Using VASP with PBE, several runs were made to find the biaxial strain in the (001) plane at which Si3SnO8 (C2) has a density of 2.902 g/cm³, allowing a difference of 0.010 g/cm³. No settings other than -2, -1, 0, +1 and +2 % can be used in the calculations.

The first run, at 0 %, gives 2.796 g/cm³.

At this stage the value is too low. Since stretching a crystal usually lowers its density, the search moved to −1 %, and the calculation there gave 2.848 g/cm³.

A linear estimate from the last two runs gives about −2.0 %. The next run is therefore made at −2 %, the nearest available setting, and gives 2.903 g/cm³.

The result is within the tolerance, so the search is complete after three runs.